Among 11 crystals of three elements, a crystal with a density of 3.63 g/cm³ within 0.30 g/cm³ is sought. The density is calculated for one candidate at a time, with LDA in GPAW 26.7.0.

Known values of mean atomic mass for all candidates are given in the following table.

```
candidate,mean atomic mass (u)
AgAuSn2 (P-3m1),135.56
Si3GeO8 (R3m),23.74
AlSiTe (R-3m),60.89
In4AsP3 (Pmm2),78.39
Fe3RuC4 (R3),39.58
ZrTiN2 (P4/mmm),41.78
ZnPtSb2 (P-3m1),126.00
Al5GaN6 (P3m1),24.06
CaCdPb (P-62m),119.90
CoPt3O6 (Cmmm),74.02
SrZn2N2 (P-3m1),49.28
```

For crystals of three elements, earlier results indicate that the density is mostly higher where the mean atomic mass is higher. Candidates are chosen accordingly. For SrZn2N2, the first candidate, a density of 6.44 g/cm³ is obtained. As the last value lies above the target, Si3GeO8, with a lower mean atomic mass of 23.74 u, follows. It yields 2.19 g/cm³. The last two results, joined by a straight line, point to a mean atomic mass of about 32.39 u. The candidate Fe3RuC4, with 39.58 u, lies closest and gives 7.66 g/cm³. A linear estimate from the last two results places the target at a mean atomic mass near 27.91 u. The closest remaining candidate is Al5GaN6, at 24.06 u, which yields 3.81 g/cm³. This crystal is therefore the one sought, and the search ends after four runs.